Which of 10 crystals of four elements has a formation energy of −3.128 eV/atom, within 0.100 eV/atom? We calculate the formation energy with LDA in VASP, one candidate at a time. Earlier calculations give the mean nearest-neighbour distance for every candidate, as shown in the following table.

| candidate | structure | mean nearest-neighbour distance (Å) |
|---|---|---|
| Li2Zn2AlSb | R3m | 2.62 |
| CuAgPdSn | F-43m | 2.72 |
| YInAg2S4 | I-4 | 2.47 |
| TaCoNiSi | P4mm | 2.41 |
| Hg3TeSeS | Imm2 | 2.62 |
| VAuC2O6 | R-3 | 1.47 |
| W2MoSiGe5 | C2 | 2.59 |
| Ca2ScTaO6 | P4/mmm | 2.09 |
| SrVSeO2 | P4/mmm | 2.21 |
| Sr2TiSnO6 | P4/mmm | 2.11 |

When we look at earlier results for crystals of four elements, a larger mean nearest-neighbour distance tends to go with a higher formation energy. That gives us a sensible way to choose.

Our first calculation is for YInAg2S4, with a result of −0.852 eV/atom.

We are above the target, so we go to Ca2ScTaO6, whose mean nearest-neighbour distance of 2.09 Å is smaller. This gives −3.447 eV/atom.

If the mean nearest-neighbour distance and the result were linked by a straight line, the target would sit at about 2.14 Å. We choose Sr2TiSnO6, whose mean nearest-neighbour distance of 2.11 Å is closest, and get −3.092 eV/atom.

We are now close enough to the target of −3.128 eV/atom, and this crystal is the one we wanted.